The aim here is to find the pressure at which the heat capacity at 300 K of CsBr (CsCl type) reaches 25.88 J/(K·mol of atoms), within 0.10 J/(K·mol of atoms). This is done with calculations using PBEsol in VASP 6.6.1. It should be kept in mind that runs are possible only at 0, 2, 4 and 8 GPa.

A first run is made at 0 GPa, and it gives 27.23 J/(K·mol of atoms). Since the first result was too high and it came from the setting at the very end of the range, the search had to move in the only direction left. This led to 2 GPa, which gave 25.85 J/(K·mol of atoms).

This result is close enough to the target of 25.88 J/(K·mol of atoms), and the search stops after two runs. Interpolation between the runs gives about 1.96 GPa as the setting for exactly 25.88 J/(K·mol of atoms).